**Search over biaxial strain in the (100) plane for a given volume per atom of BaTeCNCl (P2_1/m)**

For BaTeCNCl (P2_1/m), the volume per atom depends on the biaxial strain in the (100) plane. Runs with PBE in VASP find the biaxial strain in the (100) plane that gives 29.0 Å³, within 0.1 Å³. Only the settings -2.4, -1.2, 0, +1.2 and +2.4 % can be computed.

At 0 %, the first run gives 28.5 Å³. Result so far: too low. From physics, stretching a crystal usually gives it more volume. The search therefore continues with +2.4 %, which gives 29.4 Å³.

From the last two runs, a straight line puts the target at about +1.3 %. At +1.2 %, the closest setting, the run gives 28.9 Å³. This is close enough. The search stops.